## Which of the crystals of two elements has the wanted minimum direct gap

We seek, among 10 crystals of two elements, one with a minimum direct gap of 4.34 eV (tolerance 0.20 eV). Candidates are calculated one by one with r2SCAN+D3(BJ) in GPAW. The mean atomic mass, already known for each candidate, is listed below.

```
candidate	mean atomic mass (u)
BaCl2 (fluorite)	69.4
BN (zinc blende)	12.4
SrF2 (fluorite)	41.9
HfSe2 (CdI2 type)	112.1
Li2Te (antifluorite)	47.2
HgBr2 (Cmc2_1)	120.1
HfCl4 (P2/c)	64.1
SnI4 (P-43m)	125.3
BaBr2 (P-62m)	99.0
CsH (rock salt)	67.0
```

We are guided by earlier results for crystals of two elements: where the mean atomic mass is higher, the minimum direct gap is mostly smaller.

1. Starting with SnI4, the calculated minimum direct gap is 1.31 eV.
2. The result is too low, so a crystal with a lower mean atomic mass comes next: BaCl2, with a mean atomic mass of 69.4 u. It gives 6.05 eV.
3. The linear estimate for the mean atomic mass is about 89.6 u. The nearest candidate left is BaBr2 (99.0 u), giving 4.32 eV.

This crystal therefore meets the requirement, which ends the search.